Which of 9 crystals that contain phosphorus has a shear modulus of 64 GPa, within 2 GPa? We calculate the shear modulus with PET-OMat-S in UPET, one candidate at a time. For each candidate, the mean nearest-neighbour distance is already known from earlier calculations. The values are collected in the following table.

```
candidate,structure,mean nearest-neighbour distance (Å)
CsBiP2Se6,P2_1,2.4169
Cs4PBr,R-3m,3.5633
Al2In3BSb3P3,P31m,2.3465
Al2In3P5,I-4m2,2.4829
Al3AsP2,Cc,2.3983
Ga2BP3,I-4m2,2.2118
TiCoP,half-Heusler,2.3582
Al2GaP3,I-4m2,2.3833
CeYZn2Cu2P4,Pm,2.4829
```

For crystals that contain phosphorus, earlier results point to an opposite trend: a larger mean nearest-neighbour distance mostly means a lower shear modulus. That trend guides our choice. The search opens with CeYZn2Cu2P4, whose calculated shear modulus is 40 GPa. That is too low, so next we take a crystal with a smaller mean nearest-neighbour distance: Ga2BP3, whose mean nearest-neighbour distance is 2.2118 Å. It gives 64 GPa. This is the crystal that meets the target, found after two runs.